Find the pressure that brings the mean nearest-neighbour distance of NaBiS2 (P4/mmm) to 2.7381 Å within 0.0020 Å. Calculations use PBEsol in VASP 6.6.1. Only 0, 1, 2, 3 and 4 GPa may be used as settings for the runs.

The first run, at 0 GPa, gives 2.7482 Å.

The value so far is too high. Since pressure usually brings the atoms closer together, the next setting to try is 2 GPa, which gives 2.7267 Å.

A linear estimate from the last two runs puts the target near 0.9 GPa. We take the closest setting, 1 GPa, and obtain 2.7372 Å.

The result agrees with the target of 2.7381 Å within the tolerance, so no further runs are needed.